This search looks for the biaxial strain in the (0001) plane that brings the volume per atom of InAgO2 (R-3m) to 14.80 Å³, to within 0.02 Å³, using PBEsol calculations in SIESTA. Only the settings -0.5, 0, +0.5 and +1 % are supported for runs.

Starting at 0 %, the run returns 14.90 Å³. The result is too high, and because stretching a crystal usually gives it more volume, the search moves to -0.5 %. This run gives 14.79 Å³. This value is close enough to the target, and the search stops here. By interpolation, the setting for exactly 14.80 Å³ is about -0.455 %.